The question here is at which biaxial strain in the (0001) plane the density of MgZnO2 (R3m) reaches 4.41 g/cm³, to within 0.01 g/cm³. We answer it with PBEsol+D3(BJ) calculations in VASP. The set of possible runs is fixed: -1.2, 0, +1.2 and +2.4 %.

The search begins with a run at +1.2 %, giving 4.29 g/cm³.

The value so far is too low. Since stretching a crystal usually lowers its density, the next run moves to −1.2 %, which gives 4.41 g/cm³.

This meets the target of 4.41 g/cm³ within the tolerance, so no further runs are needed.